ZnGeP2 (P-4m2): the share of Ge replaced by Si needed for a wanted lattice parameter a

The aim is to find the share of Ge replaced by Si at which ZnGeP2 (P-4m2) has a lattice parameter a of 5.310 Å, to within 0.006 Å. I use HSE06 in the unnamed code. I can run calculations only at the following settings: 0, 33.3, 66.7 and 100 %.

My first run is at 100 %. It gives 5.264 Å. My first run used the setting at one end of the range, and its result came out too low. That leaves only settings on one side, so I ran 66.7 % next, which gives 5.306 Å. That is within the tolerance, so the search ends here.